Search among 15 crystals that contain indium for a minimum direct gap of 1.72 eV, within 0.06 eV. Each minimum direct gap is calculated separately, with r2SCAN+D3(BJ) in the unnamed code. From earlier calculations, the volume per atom is known for every candidate. It is listed below.

| candidate | volume per atom (Å³) |
|---|---|
| ScInO3 (R-3c) | 12.2 |
| In2S3 (Cmc2_1) | 23.8 |
| InBiS3 (R3m) | 24.2 |
| Ga2InP3 (I-4m2) | 21.7 |
| YSc2InN4 (I4/mmm) | 12.5 |
| GaInS3 (R-3) | 19.9 |
| AlGa3InAs5 (R3m) | 23.6 |
| GaInP2 (P3m1) | 22.7 |
| ScInN2 (R-3m) | 11.9 |
| Al2In2As3P (Amm2) | 24.5 |
| In4TeSeS2 (Cm) | 29.9 |
| ScInCdO4 (R3m) | 13.6 |
| GaInS3 (R3c) | 19.9 |
| AlInCu2O4 (P-3m1) | 11.6 |
| In2SeS (P6_3mc) | 28.1 |

Earlier data on crystals that contain indium help here. Those with a larger volume per atom tend to have a smaller minimum direct gap. So the volume per atom points to the next candidate.

The first candidate is ScInO3. Its minimum direct gap comes out at 2.57 eV. Since the result is too high, the next candidate has a larger volume per atom. This is GaInS3 (R-3), with 19.9 Å³. Its result: 1.33 eV. The last result is too low. So a crystal with a smaller volume per atom is next: ScInCdO4, with 13.6 Å³. It gives 1.77 eV. This is the crystal that was sought.